## Screening crystals that contain barium by maximum zone-centre phonon frequency without LO shift

Question: which of 12 crystals that contain barium has a maximum zone-centre phonon frequency without LO shift of 417.8 cm⁻¹, within 30.0 cm⁻¹? The maximum zone-centre phonon frequency without LO shift is calculated with LDA in VASP, one candidate at a time.

Table: volume per atom for each candidate, from earlier calculations.

| candidate | volume per atom (Å³) |
|---|---|
| BaSrZr2O6 (Fm-3m) | 14.12 |
| Ba2TaAlO6 (Fm-3m) | 12.35 |
| CsBa2PCl2 (P-6m2) | 34.13 |
| BaHf2PbO6 (P4/mmm) | 13.80 |
| BaS (P6_3/mmc) | 37.33 |
| Ba2ZrHfO6 (Fm-3m) | 14.22 |
| Ba2AgAuBi2 (P-6m2) | 30.67 |
| BaZr2PbO6 (Pm) | 14.31 |
| Ba2CaWO6 (I4/m) | 14.20 |
| BaSrO2 (R-3m) | 18.41 |
| BaSrHfTiO6 (Pmm2) | 12.90 |
| BaTiO3 (P4mm) | 12.44 |

Guide: among crystals that contain barium, earlier results link a larger volume per atom with a lower maximum zone-centre phonon frequency without LO shift in most cases.

First candidate: BaSrZr2O6, with 843.5 cm⁻¹.

To lower the result, the next crystal has a larger volume per atom: CsBa2PCl2, 34.13 Å³, giving 250.0 cm⁻¹.

A linear estimate puts the target at a volume per atom of about 28.47 Å³. Ba2AgAuBi2, at 30.67 Å³, is the nearest remaining candidate and gives 138.3 cm⁻¹.

Ba2AgAuBi2 moved the result away from the target, against the rule of thumb. So volume per atom is not all that counts. The search continues. To raise the result, the next crystal has a smaller volume per atom: BaSrO2, 18.41 Å³, giving 414.5 cm⁻¹.

This crystal meets the target 417.8 cm⁻¹, and the search ends.